# Pressure needed to reach a target minimum direct gap for HfSnPb2O6 (P4/mmm)

Goal: find the pressure at which HfSnPb2O6 (P4/mmm) has a minimum direct gap of 2.53 eV within 0.01 eV, using PBE calculations in GPAW 26.7.0. At settings other than 0, 2.5, 5 and 10 GPa, no runs can be done.

A first calculation at 0 GPa returns 2.44 eV.

With the first run at a limit of the range and its value too low, the remaining choices all lie on one side. The run at 5 GPa yields 2.50 eV.

Moving further in the same direction, a run at 10 GPa yields 2.53 eV.

This falls within the tolerance, so the search for 2.53 eV ends with three runs.

Run log, in chronological order:

| pressure (GPa) | minimum direct gap (eV) |
|---|---|
| 0 | 2.44 |
| 5 | 2.50 |
| 10 | 2.53 |